Search over share of Y replaced by Lu for a target lattice parameter a of YBiO3 (P3m1)

To find out which share of Y replaced by Lu brought the lattice parameter a of YBiO3 (P3m1) to 3.728 Å (within 0.004 Å), I did a series of calculations in SevenNet 0.13.0 with SevenNet-0. I was limited to runs at 0, 33.3, 66.7 and 100 %, so no intermediate settings were tried.

My first run was at 33.3 %. It gave 3.754 Å. This was too high. With only one result I could not tell which way to move, so the second run was at 66.7 %, giving 3.729 Å. That was within the tolerance of the target, so the search stopped there.